For WS2 (single layer), we want an electron affinity of 4.028 eV (within 0.007 eV) and ask which strain along the line at right angles to a shortest lattice vector under uniaxial stress gives it. Calculations with r2SCAN in GPAW 26.7.0 were used to find out. The runs were limited to 0, +0.5, +1 and +2 %, so no other settings were available to us.

The run at +0.5 % comes out at 4.064 eV.

This is higher than we want, and we need a second point to see which way to go. At +2 % we get 4.163 eV.

A linear estimate based on the last two runs gives about -0.05 %. We ran 0 %, as close to that as possible, and obtained 4.028 eV.

This meets the target of 4.028 eV within the tolerance, which ends the search.